Tuning the in-plane stress of Zr2SiGeS2 (P-4m2) by biaxial strain in the (001) plane

The target is an in-plane stress of -2.71 GPa for Zr2SiGeS2 (P-4m2), with a tolerance of 0.50 GPa. We vary the biaxial strain in the (001) plane and compute each setting with PBEsol in Quantum ESPRESSO. The setup permits runs at -1.6, -0.8, +0.8 and +1.6 %. No intermediate or further settings enter the calculation.

We start at +1.6 % and obtain 4.51 GPa. The current value is too high. Since more stretching needs more tensile stress, the search moves to +0.8 %, which gives 2.32 GPa. A linear estimate from the last two runs places the target near -1.04 %. We run at -0.8 %, the closest setting available, and obtain -2.48 GPa. With this result inside the tolerance around the target of -2.71 GPa, the search concludes after three runs.

The table below lists all runs described above, in the order in which we make them.

| strain (%) | in-plane stress (GPa) |
|---|---|
| 1.6 | 4.51 |
| 0.8 | 2.32 |
| -0.8 | -2.48 |